To find the biaxial strain in the (001) plane at which Si4SnC5 (Imm2) has an in-plane stress of 3.58 GPa (within 0.40 GPa), calculations were run with PBEsol using VASP 6.6.1. Within this data set, results can only be looked up at -1, -0.5, +0.5 and +1 %.

The first setting tried is −1 %, and the result is −3.94 GPa. Because more stretching needs more tensile stress, a value that is too low tells us which side to search next. The next setting is −0.5 %, with a result of −1.94 GPa. From a straight line through the last two points, the target lies at about +0.88 %. The run at +1 %, which is closest to that, gives 3.67 GPa. The result is within the tolerance, so the search stops here.

Below, the runs described in this section are gathered in one table, kept in the order in which they were made.

```
strain (%),in-plane stress (GPa)
-1,-3.94
-0.5,-1.94
1,3.67
```